This section determines, by PBE calculations in the unnamed plane-wave code, the biaxial strain in the (0001) plane that brings the mean nearest-neighbour distance of LiCuS (P6_3/mmc) to 2.4570 Å within 0.0030 Å. Calculations are available only at the following settings: 0, +1, +2 and +3 %.

The search begins at 0 %, where the value obtained is 2.4390 Å. The setting +1 % is chosen next, since the value so far is too low and stretching a crystal usually moves its atoms apart. The calculation at +1 % gives 2.4567 Å. The deviation from 2.4570 Å is within the tolerance. The search is complete after two runs.